Which of 9 crystals with the Heusler structure that contain silicon has a lattice parameter a of 5.778 Å, within 0.030 Å? Runs with PET-OMat-S in UPET test one candidate at a time. Each candidate's mean atomic mass is already available:

| candidate | mean atomic mass (u) |
|---|---|
| V2MnSi | 46.2 |
| Mn2MoSi | 58.5 |
| Co2RuSi | 61.8 |
| TaNbSi2 | 82.5 |
| MnAg2Si | 74.7 |
| MnNi2Si | 50.1 |
| Ru2ReSi | 104.1 |
| AlFe2Si | 41.7 |
| LiNi2Si | 38.1 |

Earlier results for crystals with the Heusler structure that contain silicon show a trend. Those with a higher mean atomic mass mostly have a larger lattice parameter a. This guides the choice of candidates. First candidate: AlFe2Si. Its lattice parameter a comes out at 5.604 Å. The last result is too low, so the search moves to a higher mean atomic mass. MnNi2Si (50.1 u) gives 5.682 Å. A straight line through the last two results puts the target at a mean atomic mass of about 60.4 u. Closest among those left is Co2RuSi (61.8 u), which gives 5.759 Å. This is the crystal we were looking for. No further candidate is needed.